The search looks among 9 crystals that contain palladium for one with a bulk modulus of 54.0 GPa, to within 6.0 GPa. Candidates are calculated one after the other with PET-OMat-S in UPET.

Earlier calculations provide the volume per atom for all candidates, shown in the table.

| candidate | volume per atom (Å³) |
|---|---|
| MnFe2Ni4Pd (Pmmm) | 12.09 |
| NiPd2IrSi4 (Pm) | 14.24 |
| Fe3Co8Pd (P2/m) | 11.49 |
| PdTe2 (CdI2 type) | 25.36 |
| Pd2Ir (Cmmm) | 14.96 |
| FePdB2 (Amm2) | 9.29 |
| LiY3Cd2Pd2 (R-3m) | 24.14 |
| ZrNi2PdSi4 (Pm) | 14.38 |
| FePdSiGe (P2_1) | 13.45 |

In earlier results for crystals that contain palladium, volume per atom and bulk modulus have mostly moved in opposite directions, a larger volume per atom going with a lower bulk modulus. This helps decide which candidate to try.

The calculation for FePdB2, the first candidate, gives 221.2 GPa. Too high, so PdTe2 is tried next, with a larger volume per atom of 25.36 Å³. Its result is 55.0 GPa. This crystal is the one that was looked for, so the search ends after two runs.